Calculations with PBEsol in GPAW are used to find out which strain along [001] under uniaxial stress brings the minimum direct gap of SiGeSn2O8 (Cmm2) to 1.75 eV, to within 0.02 eV. It should be kept in mind that runs are possible only at -4.5, -3, -1.5 and 0 %.

Starting at 0 %, the calculated value is 1.48 eV.

Since the first result was too low and it came from the setting at the very end of the range, the search had to move in the only direction left. This led to -1.5 %, which gave 1.61 eV.

Following a straight line through the last two points, the target should be reached at about -3.1 %. At -3 %, the closest setting available, the result is 1.75 eV.

The result is within the tolerance, so the search is complete after three runs.

Below, the runs are shown together in one table, in the same order as they were carried out.

\begin{tabular}{lr}
\hline
strain (\%) & minimum direct gap (eV) \\
\hline
0 & 1.48 \\
-1.5 & 1.61 \\
-3 & 1.75 \\
\hline
\end{tabular}